Data on BSbN2 (P-3m1): density versus strain along [0001] under uniaxial stress

The aim here is to find the strain along [0001] under uniaxial stress at which the density of BSbN2 (P-3m1) reaches 4.55 g/cm³ within 0.01 g/cm³, using rev-vdW-DF2 calculations in VASP 6.6.1. Runs are available at 0, +1.5, +3 and +4.5 % and at no other settings, which means the setting in question can only be one of these.

A first calculation at 0 % yields 4.75 g/cm³.

It is known that stretching a crystal usually lowers its density. With the current value too high, this pointed the search toward +3 %, and the run there gave 4.61 g/cm³.

Drawing a straight line through the two most recent points puts the target at roughly +4.3 %, and the run at +4.5 %, the nearest available setting, yields 4.55 g/cm³.

That is close enough to 4.55 g/cm³ to fall within the tolerance, and no further runs were needed.